A target mean nearest-neighbour distance among crystals of space group P-3m1

The question here is which of 10 crystals of space group P-3m1 has a mean nearest-neighbour distance of 2.18 Å, within 0.02 Å. The mean nearest-neighbour distance is calculated with AM05 in Quantum ESPRESSO, one candidate at a time. Each candidate's mean atomic mass is known in advance and appears in the table below.

| candidate | mean atomic mass (u) |
|---|---|
| LaAl2Ge2 | 67.6 |
| TaNbN2 | 75.5 |
| FeNi2Pt | 92.1 |
| Lu2SO2 | 82.8 |
| BaCaLi2Bi2 | 101.5 |
| Sc2GaN3 | 33.6 |
| Sc2InN3 | 41.1 |
| Rb2PtGe2 | 102.3 |
| Al3Co2Ru | 50.0 |
| Al2CuPt | 78.1 |

Earlier results for crystals of space group P-3m1 show that those with a higher mean atomic mass mostly have a larger mean nearest-neighbour distance. This guides the choice of the next candidate. Starting with Lu2SO2, we obtain 2.30 Å. The result lies above the target, so the search moves to a lower mean atomic mass. LaAl2Ge2, at 67.6 u, gives 2.66 Å. Contrary to the rule of thumb, LaAl2Ge2 takes us further from the target. The mean atomic mass clearly does not decide everything, and we carry on. Since the result exceeds the target, the next choice is Sc2GaN3, whose mean atomic mass of 33.6 u is lower. It yields 2.18 Å. This is the crystal we were looking for, and the search ends here.